Our aim was to find a candidate among 10 crystals that contain potassium with an effective electron mass within 0.010 mₑ of 0.396 mₑ. The calculations were done one crystal at a time in GPAW 26.7.0 with r2SCAN.

From earlier calculations we already know the minimum direct gap for every candidate. These values are shown here:

| candidate | structure | minimum direct gap (eV) |
|---|---|---|
| K3NaH4 | Pmmm | 3.5 |
| K2SnBr6 | Fm-3m | 1.6 |
| KCuO | I4/mmm | 1.7 |
| CsKGe2Br6 | Pm | 3.6 |
| K2NaYF6 | Fm-3m | 7.3 |
| KBaI3 | P4/mbm | 3.9 |
| KInF4 | I-4m2 | 4.9 |
| K2SnPbCl6 | P4/mmm | 1.4 |
| K3Sb2Cl9 | P321 | 2.9 |
| K2TeBr6 | Fm-3m | 2.4 |

Previous results for crystals that contain potassium suggest that the minimum direct gap and the effective electron mass tend to rise together: a larger minimum direct gap mostly means a larger effective electron mass. We let this guide our choice.

For KInF4, our first candidate, we get an effective electron mass of 0.719 mₑ.

Since this is too high, the next candidate should have a smaller minimum direct gap. We chose K2TeBr6 (2.4 eV) and got 0.389 mₑ.

This matches 0.396 mₑ within the tolerance, so the search is over.